Candidates from 16 films that contain boron are calculated one by one with PBEsol in GPAW until one has an electron affinity of 3.950 eV within 0.070 eV. The table lists the band gap of each candidate from previous calculations.

| candidate | crystal structure | film | band gap (eV) |
|---|---|---|---|
| Al2BSbAs2(100) | Imm2 | 3.9 Å | 1.542 |
| BPS4(100) | I-4 | 13.2 Å | 2.178 |
| AlB2N3(010) | Cc | 12.1 Å | 2.459 |
| AlInB2Sb4(010) | Cm | 8.1 Å | 0.325 |
| AlBAs2(11-20) | R3m | 3.7 Å | 1.459 |
| B3BiSbAs(11-20) | P3m1 | 7.3 Å | 0.159 |
| In2BSb3(100) | Imm2 | 4.2 Å | 0.835 |
| RbBSe3(001) | P2_1/c | 11.9 Å | 1.558 |
| AlBP2(11-20) | R3m | 8.8 Å | 0.394 |
| BP(110) | zinc blende | 16.0 Å | 0.280 |
| CsBSe3(001) | P2_1/c | 11.8 Å | 1.534 |
| CuBS2(110) | I-42d | 7.0 Å | 1.407 |
| Ca2ZrGeB2P2(100) | – | 8 Å, Zr at the surface | 0.260 |
| ScAl2B3N6(11-20) | – | 8 Å, Sc at the surface | 1.913 |
| Al2BAs3(11-20) | P3m1 | 7.6 Å | 0.769 |
| AlBSbAs(11-20) | R3m | 3.8 Å | 1.254 |

Earlier results for films that contain boron show that those with a larger band gap mostly have a smaller electron affinity, which guides the choice. ScAl2B3N6(11-20) comes first and gives 1.291 eV. This is too low, so a crystal with a smaller band gap follows: B3BiSbAs(11-20) (0.159 eV), which gives 4.497 eV. A linear estimate from the last two results places the target at a band gap of about 0.458 eV. The closest remaining candidate is AlBP2(11-20), at 0.394 eV, which gives 4.711 eV. The result for AlBP2(11-20) runs against the rule of thumb and lies further from the target, so more than the band gap matters. We continue. A larger band gap should lower the result, so In2BSb3(100) (0.835 eV) is calculated next, giving 3.943 eV. This result is within tolerance of the target, so this is the crystal sought.